Setting the density of Bi4PClO4 (C2/m) by adjusting the share of Bi replaced by Sb

The aim is to find the share of Bi replaced by Sb at which the density of Bi4PClO4 (C2/m) equals 5.422 g/cm³ to within 0.100 g/cm³. I use MACE-MPA-0 calculations carried out with MACE. The settings available to me were 0, 25, 50, 75 and 100 %, and I have no results in between.

I start at 0 % and obtain 7.929 g/cm³. My first result, obtained at one limit of the settings, exceeded the target. With only one direction left to explore, I ran 50 % next and obtained 6.783 g/cm³. I continue in the same direction to 75 %, as the previous step was too short. It gives 6.059 g/cm³. Drawing a straight line through the two most recent results, I place the target at about 97 %. The calculation at 100 %, the closest setting available, yields 5.398 g/cm³. This matches the target of 5.422 g/cm³ within the tolerance, so I stopped the search after four runs.